# Screening crystals of three elements by density

The task is to find which of 11 crystals of three elements has a density of 2.04 g/cm³, within 0.30 g/cm³. The density is calculated for one candidate at a time, with SevenNet-l3i5 in SevenNet. Each candidate's mean atomic mass is given in the following table.

```
candidate	structure	mean atomic mass (u)
KBH4	F-43m	9.0
CoPd3Si4	P4mm	61.3
Li2MgSn	Heusler	39.2
Ba3Sc2O6	I4/mmm	54.4
NbAlO4	P-4m2	30.6
In2AuSb2	P-3m1	134.0
NaNO2	Imm2	17.2
Ta2NbC3	P3	81.8
V2FeRu	P4/mmm	64.7
SnSiO4	P-42_1m	35.1
ZrPtGe	half-Heusler	119.6
```

The candidates are crystals of three elements. For such crystals of three elements, earlier results link a higher mean atomic mass with a higher density in most cases. The choice relies on this link. First candidate: V2FeRu. The calculation gives 8.42 g/cm³. Too high. The next pick is KBH4, whose mean atomic mass is lower, at 9.0 u. The result is 1.19 g/cm³. A straight line through the last two results puts the target at a mean atomic mass of about 15.5 u. Of the remaining candidates, NaNO2 comes nearest, at 17.2 u. It gives 2.05 g/cm³. It matches the target of 2.04 g/cm³. The search stops after three runs.